**Notes on biaxial strain in the (110) plane and the target maximum zone-centre phonon frequency without LO shift of Al2NiCu (P4/mmm)**

Goal for Al2NiCu (P4/mmm): find the biaxial strain in the (110) plane that gives a maximum zone-centre phonon frequency without LO shift of 389.5 cm⁻¹, to within 3.0 cm⁻¹. Runs are done in VASP at the PBE level. Calculations are limited to -4.5, -3, -1.5 and 0 %.

First run at 0 %: 337.4 cm⁻¹. First run used the outermost setting, and the value was too low. That leaves settings on one side only. Next: -3 %, which gives 371.7 cm⁻¹. A straight line through the last two runs reaches the target at about -4.6 %. The nearest available setting is -4.5 %, which gives 389.8 cm⁻¹. That is within the tolerance of the target, so the search stops here.

Below are the runs, in the order they were done.

| strain (%) | max. phonon at Γ, no LO shift (cm⁻¹) |
|---|---|
| 0 | 337.4 |
| -3 | 371.7 |
| -4.5 | 389.8 |